## Looking through crystals of space group Pm-3n for a target value of lattice parameter a

Target: a lattice parameter a of 4.6402 Å, within 0.0500 Å, for one of 15 crystals of space group Pm-3n. Calculations are done one at a time with SevenNet-0 in SevenNet 0.13.0. Known mean atomic masses of the candidates:

| candidate | mean atomic mass (u) |
|---|---|
| Mn3As | 60 |
| Cr3Ga | 56 |
| V3Pb | 90 |
| V3Co | 53 |
| VGe3 | 67 |
| PtMo3 | 121 |
| Nb3Rh | 95 |
| ZnPt3O4 | 89 |
| V3Sb | 69 |
| VPb3 | 168 |
| Co3As | 63 |
| ReMo3 | 119 |
| ReW3 | 184 |
| V3Pt | 87 |
| Zr3Hg | 119 |

Among crystals of space group Pm-3n, a higher mean atomic mass mostly goes with a larger lattice parameter a, according to earlier results. The choice follows this.

The first calculation, for ReW3, gives 5.0534 Å.

Since the value is too high, a crystal with a lower mean atomic mass is chosen next. This is VPb3, with 168 u, and it gives 5.9856 Å.

Contrary to the guide, VPb3 gives a result further from the target. The search goes on with the mean atomic mass as a rough pointer only. To bring the value down, V3Co is chosen (mean atomic mass 53 u, lower). Result: 4.6449 Å.

This is the crystal that was looked for, so the search stops here.